Target mean nearest-neighbour distance for B2PN (P-6m2): search over pressure

The aim is to find the pressure at which the mean nearest-neighbour distance of B2PN (P-6m2) reaches 1.6721 Å, within 0.0005 Å. This is determined by calculations with r2SCAN+D3(BJ) in VASP. Calculations are available only at the following settings: 0, 1, 2 and 4 GPa.

Starting at 1 GPa, the calculation returns 1.6744 Å.

It is known that pressure usually brings the atoms closer together. As the value was too high, the search moved to 2 GPa, and the result was 1.6721 Å.

The result agrees with the target of 1.6721 Å within the tolerance, so no further runs were made.